### Finding the pressure that gives AlAs (zinc blende) the wanted minimum direct gap

To find out which pressure brought the minimum direct gap of AlAs (zinc blende) to 2.493 eV (within 0.030 eV), I did a series of calculations in VASP 6.6.1 with PBE+D3. The calculations could only be run at 0, 2, 4 and 6 GPa.

Starting at 0 GPa, I got 1.904 eV. The result from the first run, made at an end setting, was too low. Because no setting existed past that end, the search could only continue in one direction, and 4 GPa gave 2.311 eV. From a linear estimate based on the last two runs, the target lay at about 5.8 GPa. I used 6 GPa, the nearest setting available, and got 2.491 eV. That matched the target of 2.493 eV within the tolerance, so I stopped.